## Target longitudinal speed of sound: a search through crystals of space group Cm that contain nitrogen

Task: find which of 15 crystals of space group Cm that contain nitrogen had a longitudinal speed of sound of 5.4 km/s, within 0.2 km/s. The longitudinal speed of sound was calculated with MACE-MPA-0 in MACE 0.3.16, one candidate at a time.

The table below records the volume per atom of the candidates, taken from earlier calculations.

```
candidate     volume per atom (Å³)
Sc3GaIn2N6                    14.5
ZrHfTi2N4                     10.9
Ga3BAs3N                      18.5
Nb3V2N5                       10.2
Ta3Nb4VC6N2                   11.3
Al4Ga4As5PN2                  19.5
YAl2Ga4InN8                   12.6
TiSiN2O                       13.2
YGa5N6                        12.6
Y3Sc2AlN6                     12.8
Ta3Nb3CN5                     10.9
GaIn5As3N3                    21.0
ZrNb2WN4                      11.1
TiCrCN                         8.8
CrFeCo2N4                      9.5
```

Among crystals of space group Cm that contain nitrogen, a larger volume per atom had mostly gone with a lower longitudinal speed of sound in earlier results. The search was steered by this. The first crystal calculated was TiSiN2O, with a result of 7.6 km/s. Above target, so the search went to Al4Ga4As5PN2, whose volume per atom of 19.5 Å³ is larger. Result: 5.3 km/s. Its result lay within the tolerance, so this was the crystal looked for. The search ended after two runs.